I searched for the biaxial strain in the (0001) plane at which the calculated mean nearest-neighbour distance of MgZnO2 (R-3m) equals 2.0827 Å within 0.0007 Å. All runs used rigid-ion Morse in LAMMPS. I could run the calculations only at the following settings: -1.5, -1, -0.5 and 0 %.

A first run at -1 % resulted in 2.0872 Å. It is known that stretching a crystal usually moves its atoms apart. Because the current value was too high, this pointed to -1.5 % as the next setting, and the run there gave 2.0825 Å. This is within the tolerance, so the search ended there after two runs.